This section identifies which of 13 crystals that contain selenium reaches a density of 5.251 g/cm³ to within 0.090 g/cm³. Each candidate is calculated in turn with PBE in the unnamed plane-wave code. For each candidate, the mean atomic mass is available in advance, as listed below.

```
candidate      structure  mean atomic mass (u)
MnZn4Se5             R3m                    71
AgSe         zinc blende                    93
Cd7HgSe2S6            Cm                    84
Sn2TeSe           P4/mmm                   111
Sn3Se2O4              C2                    64
Mg7HgSe2S6            Cm                    45
Zn6Te2SeS3          P31m                    69
GaAgSe2            I-42d                    84
ZnCd3Te2Se2         Fmm2                   102
Cd8TeSe3S4            Pm                    87
LiInSe2           P4/mmm                    70
BeCdTeSe            P3m1                    82
Na3SbSe3S            R3m                    57
```

Earlier results for crystals that contain selenium link a higher mean atomic mass to a higher density in most cases, and the candidates are chosen accordingly. The calculation begins with Zn6Te2SeS3 and yields 4.802 g/cm³. This is below the target, so a crystal with a higher mean atomic mass is next: BeCdTeSe, with 82 u. It gives 5.231 g/cm³. This crystal meets the target, and no further candidates are examined.